The question is which strain along [111] under uniaxial stress gives RuSi (P2_13) a transverse strain of -0.381 %, with a tolerance of 0.070 %. Runs with vdW-DF-cx in SIESTA 5.4.2 settle it. Our calculations admit no settings other than -3, -1.5, +1.5 and +3 %.

At -3 %, the starting point, the calculation yields 0.757 %.

The value so far is too high. Since a crystal that is stretched in one direction usually shrinks across it, the next run moves to +1.5 %, which gives -0.358 %.

Here the result reaches the target of -0.381 % within the tolerance, and the search ends.